Calculations with PBEsol in VASP, made one candidate at a time, are used to find which of 9 crystals of space group I4/mmm reaches a Debye temperature of 621 K, within 20 K.

Each candidate comes with a known mean atomic mass, listed here:

| candidate | mean atomic mass (u) |
|---|---|
| Zr2TiN3 | 45 |
| Sc3AlN4 | 27 |
| ZrTi3H8 | 20 |
| Hf2N2O | 80 |
| Sr2Hg | 125 |
| CaRh2Si2 | 60 |
| Rb2PtH4 | 53 |
| CsAuBr3 | 114 |
| BaLi2Ta2O7 | 52 |

Among crystals of space group I4/mmm, a higher mean atomic mass has usually gone together with a lower Debye temperature. That pattern steers the search.

The first candidate is Zr2TiN3, with a Debye temperature of 731 K. The last result is too high. Going to a higher mean atomic mass means CaRh2Si2, with 60 u, and its result is 477 K. A straight line through the last two results puts the target at a mean atomic mass of about 51 u. The nearest of the remaining candidates is BaLi2Ta2O7, at 52 u, and it gives 484 K. So the search stops short. Taken together with the rule that has guided it, the results so far place the wanted mean atomic mass between 45 u and 52 u, and not one of the candidates left to try lies there. Of everything calculated, Zr2TiN3 came nearest, with 731 K.